The question here concerns MgO2 (Pa-3): what strain along [001] under uniaxial stress brings its volume per atom to 9.38 Å³, give or take 0.01 Å³? Calculations with HSE06, carried out in the unnamed plane-wave code, provide the answer. Runs can be made at -3, -1.5, 0, +1.5 and +3 %, but not at values in between or beyond these.

At −1.5 %, the initial run gives a value of 9.34 Å³.

The result up to this point is too low. It is known that stretching a crystal usually gives it more volume, so the setting has to be shifted accordingly, and with +1.5 % the calculation gives 9.49 Å³.

From the last two points, a straight line hits the target at about −0.7 %. Running at 0 %, as close as the settings allow, yields 9.41 Å³.

Between the neighbouring settings −1.5 % and 0 % the result passes the target of 9.38 Å³, but neither of them lands within the tolerance. The search therefore stops here, with 0 % as the closest setting at 9.41 Å³. Drawing a straight line between the two results, one would expect to hit the target at about −0.6 %.